For InSb (zinc blende), the volume per atom should reach 35.964 Å³, within 0.020 Å³. The strain along [111] under uniaxial stress needed is found with PBE+D3 in CP2K 2026.2. The choice is limited to -1, -0.5, 0, +0.5 and +1 %, since runs are possible only there.

A first run at +0.5 % yields 36.056 Å³.

So far the result is too high, and stretching a crystal usually gives it more volume. The search therefore continues with 0 %, giving 35.964 Å³.

That lies close enough to the target of 35.964 Å³, and the search stops here.